## Pressure required for a given mean nearest-neighbour distance in Ba3Ti2SnO9 (P4/mmm)

For Ba3Ti2SnO9 (P4/mmm), the pressure is varied until the mean nearest-neighbour distance comes to 2.1423 Å within 0.0030 Å. Method: rigid-ion Morse, program: LAMMPS. Runs are possible only at the following settings: 0, 4, 8 and 16 GPa.

At 0 GPa, 2.1680 Å is obtained. Because pressure usually brings the atoms closer together, and the value obtained so far is too high, the search was moved to 4 GPa. This run gave 2.1514 Å. By a straight line through the two latest results, the target lies at about 6.2 GPa. The run at 8 GPa, nearest to it, gives 2.1365 Å. The search ends without a match. 4 GPa and 8 GPa are adjacent settings whose results bracket the target of 2.1423 Å, yet both fall outside the tolerance. 8 GPa comes closest, at 2.1365 Å. Linear interpolation between them gives about 6.4 GPa for the target.